The aim is to find which of 10 crystals that contain gold has a density of 9.3 g/cm³, within 0.3 g/cm³. The density is calculated for one candidate at a time with MACE-MPA-0 in MACE 0.3.16.

Each candidate's mean atomic mass is known in advance and is given in the following table.

```
candidate           mean atomic mass (u)
KNaAu2 (P4/mmm)                   114.01
MnAlFeAu (F-43m)                   83.68
NdNiAuSi3 (P-6m2)                  80.69
ErCoAuB2 (I-4m2)                   88.96
CuAu (WC type)                    130.26
AuPt (P4/mmm)                     196.03
Au2PbO4 (I4_1/a)                   95.02
InAu2Pd (P3m1)                    153.79
Hf4Al6AgAu (C2/m)                  98.39
InCo4AuSe8 (F-43m)                 84.23
```

Among crystals that contain gold, a higher mean atomic mass has mostly come with a higher density in earlier results. The search used this to decide which candidate to try.

We start with CuAu, which gives a density of 14.0 g/cm³. Because this is too high, we move to a lower mean atomic mass and calculate InCo4AuSe8, whose mean atomic mass is 84.23 u. This gives 7.0 g/cm³. A linear estimate from the last two results points to a mean atomic mass of about 99.35 u. The closest remaining candidate is Hf4Al6AgAu, with 98.39 u, which gives 9.3 g/cm³. The calculation for Hf4Al6AgAu gives 9.3 g/cm³, which meets the target of 9.3 g/cm³. In total, three runs were needed.